Locating a chosen surface energy among films with (11-20) faces

Among 11 films with (11-20) faces, we look for one whose surface energy comes to 0.795 J/m², allowing 0.100 J/m². The surface energy is obtained with r2SCAN in VASP, candidate by candidate.

As a starting point, the mean nearest-neighbour distance of each candidate is taken from earlier calculations and shown in the table.

```
candidate	crystal structure	film	mean nearest-neighbour distance (Å)
Sn3TeSe2(11-20)	P-3m1	6.5 Å	2.8878
Al2AsP(11-20)	R3m	3.9 Å	2.3151
CdHgSeS(11-20)	R3m	4.3 Å	2.5080
TaAlSiC(11-20)	R3m	7.6 Å	2.1244
Nb2C(11-20)	CdI2 type	4.7 Å	2.0947
NiS(11-20)	NiAs type	6.8 Å	2.2098
AlAs(11-20)	wurtzite	18.0 Å	2.4375
AuPt(11-20)	WC type	7.0 Å	2.6637
ZnHgSeS(11-20)	P3m1	4.1 Å	2.3378
TaNbC(11-20)	P3m1	6.2 Å	2.1096
CsGeCl3(11-20)	R3m	11.6 Å	2.5972
```

Among films with (11-20) faces, a larger mean nearest-neighbour distance has mostly gone together with a lower surface energy in earlier results, and the search makes use of this.

Calculated first, CdHgSeS(11-20) has a surface energy of 0.249 J/m². Below the target as it is, this result calls for a crystal with a smaller mean nearest-neighbour distance. The choice falls on AlAs(11-20), with 2.4375 Å, which gives 0.789 J/m². That matches the target of 0.795 J/m² within the tolerance, so this is the crystal that was looked for.